The question is at which pressure the minimum direct gap of K2SeBr6 (Fm-3m) reaches 3.26 eV, within 0.02 eV. This is answered by calculations with GLLB-SC in GPAW. Prior to these calculations, the geometries were relaxed using another method, r2SCAN. The available settings are limited to 0, 1, 2 and 3 GPa.

The first run, at 3 GPa, gives 2.92 eV.

A result that is too low at the edge of the range leaves only one direction open. Accordingly, 1 GPa was chosen next, giving 3.11 eV.

A straight line through the last two runs reaches the target at about −0.6 GPa. The nearest available setting is 0 GPa, which gives 3.25 eV.

The target of 3.26 eV is thus met within tolerance, and the search stops here.